# Crystals that contain tungsten: screening for a target density of states near the Fermi level

Target for this search: a density of states near the Fermi level of 0.60 states/eV per atom, within 0.02 states/eV per atom, among 11 crystals that contain tungsten. The candidates are calculated one by one with LDA in FLEUR MaX-R8.1. Structural relaxation was carried out separately, with PBEsol, before the present calculations. For all candidates, the mean atomic mass is available in advance. The values are as follows.

| candidate | mean atomic mass (u) |
|---|---|
| VW3CN3 (P3m1) | 82 |
| W2MoSi4Ge2 (Fmm2) | 80 |
| TaW (CsCl type) | 182 |
| CoNiIrW (Pmmm) | 123 |
| VWSi3Ge (Amm2) | 65 |
| NbW (Cmmm) | 138 |
| WC (wurtzite) | 98 |
| WMo2N3 (P-6m2) | 70 |
| CuIrW2 (Pmm2) | 156 |
| NbW3 (Cu3Au type) | 161 |
| TaNbW2 (P4/mmm) | 160 |

Earlier results for crystals that contain tungsten show that those with a higher mean atomic mass mostly have a higher density of states near the Fermi level. This trend guides the choice of candidates here. Starting with TaW, the result was 0.66 states/eV per atom. The value lies above the target. The next calculation was for TaNbW2, which has a lower mean atomic mass (160 u), and the result was 0.61 states/eV per atom. This identifies the crystal in question, and no further candidates were examined.